### Search among crystals of space group C222 that contain oxygen for a target Debye temperature

Calculations with MACE-MPA-0 in MACE 0.3.16 are made for one candidate at a time to find which of 11 crystals of space group C222 that contain oxygen has a Debye temperature of 544.4 K to within 8.0 K.

The volume per atom of each candidate is known from earlier calculations and is listed below.

```
candidate	volume per atom (Å³)
Sc2TaNbO8	13.593
Zr2HfTaO8	14.104
Hf2TiRuO8	13.223
ScNb2AlO8	12.862
Hf2TiWO8	13.548
TaNbCr2O8	12.514
ZrHfNb2O8	13.884
HfSiGe2O8	11.062
Si3Sn9O16	14.907
ZrHfMo2O8	14.184
Zr3TiO8	14.191
```

Earlier results for crystals of space group C222 that contain oxygen show that those with a larger volume per atom mostly have a lower Debye temperature. This guides the choice of candidates. The first candidate is Sc2TaNbO8. Its Debye temperature comes out as 438.5 K. Below target. The next candidate, ScNb2AlO8, has a smaller volume per atom of 12.862 Å³ and returns 476.5 K. Too low. Moving to a smaller volume per atom, TaNbCr2O8 (12.514 Å³) is calculated and yields 483.8 K. This is too low, so a crystal with a smaller volume per atom is next: HfSiGe2O8, with 11.062 Å³. It gives 540.8 K. The search ends here with this crystal. Total: four runs.